The lattice parameter a of GaIn3Sb4 (Amm2) is to be brought to 4.281 Å, within 0.020 Å, by adjusting the share of Sb replaced by P. Each run is a PBEsol calculation in VASP 6.6.1. The available runs are limited to the settings 0, 25, 50, 75 and 100 %.

The initial run is made at 0 % and gives 4.535 Å.

At the extreme setting used first, the value was too high. This leaves only the settings on one side to be tried. The run at 25 % gives 4.425 Å.

The straight line through the two most recent results meets the target at about 58 %. The nearest possible setting is 50 %, and it gives 4.282 Å.

The result meets the target within the tolerance, and the search stops here, after three runs.